### Screening point defects in crystals that contain lead for a crystal with a given maximum gap near the Fermi level

The task is to find, among 14 point defects in crystals that contain lead, one whose maximum gap near the Fermi level is 1.6 eV, within 0.1 eV. Candidates are calculated one after another with PBEsol in the unnamed plane-wave code.

Earlier calculations give the following values of distance to the site's neighbours for the candidates:

| candidate | crystal structure | defect | mean distance to neighbours (Å) |
|---|---|---|---|
| Pb5Te3Se2 | R-3m | Na-doped, cell of 30 atoms | 3.08 |
| PbClF | Pmmn | Se-doped, −2% biaxial strain in the (100) plane, cell of 24 atoms | 2.80 |
| PbTe | rock salt | P-doped, cell of 32 atoms | 3.01 |
| Pb8Te3Se5 | P2/m | Al-doped, cell of 32 atoms | 2.79 |
| Pb3Se2S | Immm | Al-doped, cell of 30 atoms | 2.59 |
| Al2PbO4 | Ama2 | Ge-doped, cell of 42 atoms | 1.77 |
| Pb7Te2S5 | C2/m | Sb-doped, cell of 28 atoms | 2.87 |
| Pb8Te4Se3S | C2/m | 12.5% Bi | 3.18 |
| PbSbS2Br | C2/m | As-doped, cell of 30 atoms | 2.81 |
| HfPbO3 | R3c | Al-doped, cell of 30 atoms | 2.01 |
| PbSe | rock salt | Gd-doped, cell of 32 atoms | 2.93 |
| SrHfTiPbO6 | Pmm2 | Ni-doped, cell of 40 atoms | 1.90 |
| MgZr2PbS6 | Pmm2 | Ta-doped, cell of 30 atoms | 2.40 |
| Ti3PbO7 | P2_1/m | Ag-doped, cell of 44 atoms | 2.28 |

Among point defects in crystals that contain lead, a larger distance to the site's neighbours has mostly gone with a smaller maximum gap near the Fermi level in earlier results, and this guides which candidate we try.

We start with Al-doped Pb8Te3Se5. Its maximum gap near the Fermi level comes out as 0.3 eV.

That's too low, so next is a crystal with a smaller distance to the site's neighbours: Ag-doped Ti3PbO7, at 2.28 Å. It gives 1.6 eV.

This crystal meets the target, and the search ends after two runs.